**A density target and a screen of crystals that contain iron**

The question is which of 11 crystals that contain iron has a density of 10.5 g/cm³, within 0.2 g/cm³. The density is calculated with PBEsol in VASP, one candidate at a time.

Each candidate's mean atomic mass is already available and listed here.

| candidate | mean atomic mass (u) |
|---|---|
| TaMnFe4 (P-6m2) | 76.5 |
| CrFeCu2Sb2 (P4mm) | 79.7 |
| TaAl10Fe (P312) | 42.2 |
| Fe3NiPt (P4mm) | 84.3 |
| Fe6CoNi5 (P4/mmm) | 57.3 |
| FeCo2Ni (P3m1) | 58.1 |
| MnFeNi2 (Cmmm) | 57.0 |
| Ti2Fe4GeC (R-3m) | 50.5 |
| Fe6NiPt (P4/mmm) | 73.6 |
| ScFeBi2O6 (C2/m) | 61.5 |
| CrFeO3 (R32) | 31.2 |

Earlier results for crystals that contain iron show that those with a higher mean atomic mass mostly have a higher density, which helps guide the choice.

1. A first run on FeCo2Ni yields 9.2 g/cm³.
2. That is too low, so a crystal with a higher mean atomic mass comes next: Fe6NiPt, whose mean atomic mass is 73.6 u. It gives 10.4 g/cm³.

With that, the search is over, since this crystal meets the target within tolerance.